## A target refractive index among crystals that contain lanthanum

Using the unnamed code and r2SCAN+D3(BJ)-ATM, the refractive index of 9 crystals that contain lanthanum is calculated one candidate at a time until a value of 2.137 within 0.010 is found. Listed below is the band gap of every candidate, as known from earlier calculations.

```
candidate          band gap (eV)
LaLuSe3 (Pnma)               2.2
Sr2LaNbO6 (Fm-3m)            3.6
LaBr2Cl (Pm)                 3.7
LaCl3 (P6_3/m)               4.4
LaLuGa2O6 (R32)              4.6
Ba2LaTaO6 (R-3)              4.2
LaAgO2 (P6_3/mmc)            3.3
La2Si2O7 (P2_1/m)            5.5
LaCuO2 (P6_3/mmc)            2.8
```

For crystals that contain lanthanum, earlier results indicate that the refractive index is mostly lower where the band gap is larger. Candidates are chosen accordingly.

The search starts with Ba2LaTaO6, which gives 2.078. As the last value lies below the target, Sr2LaNbO6, with a smaller band gap of 3.6 eV, follows. It yields 2.058. Contrary to the rule of thumb, the value for Sr2LaNbO6 lies further from the target. The band gap is therefore not the only factor, and the search goes on. With the result too low, LaAgO2 is calculated next, as its band gap of 3.3 eV is smaller. The value obtained is 2.119. A smaller band gap is sought because the last value is too low. The candidate LaCuO2 (2.8 eV) is taken and gives 2.141. This result is close enough to 2.137, and the crystal is taken as the one sought. In total, four runs were made.